The question is simple to state: what pressure gives RbHf2GaO6 (P4/mmm) a mean nearest-neighbour distance of 2.0638 Å, to within 0.0010 Å? Calculations with PBEsol in VASP provide the answer. The settings at which I am able to carry out runs are 0, 2.5, 5, 7.5 and 10 GPa.

I begin at 5 GPa, which gives 2.0482 Å. My result is too low at this point. Since pressure usually brings the atoms closer together, the next setting should be 2.5 GPa. It gives 2.0556 Å.

A linear estimate based on the last two runs gives about -0.3 GPa. Since 0 GPa is the nearest setting available, I run it and find 2.0635 Å. The result is close enough to the target, so I end the search after three runs.